# Finding the share of Te replaced by S that gave Ba2GeTe2Se2 (P2_1/m) a set volume per atom

Goal: a volume per atom of 30.5 Å³ (within 0.2 Å³) for Ba2GeTe2Se2 (P2_1/m), to be reached by adjusting the share of Te replaced by S. All runs used MACE-MPA-0 in MACE. We could run the calculations at 0, 25, 50, 75 and 100 %, and at no other settings.

A first calculation at 0 % gave 35.2 Å³. The result of the first run, made at an end of the range of settings, was too high. That left only the settings on one side. 25 % was tried next and gave 34.4 Å³. The last step went the right way but not far enough, so the next run was at 75 %, further on. It gave 32.4 Å³. Right direction, too short a step. Continued to 100 %: 30.6 Å³. The search ended here, since the result was inside the tolerance. Total: four runs.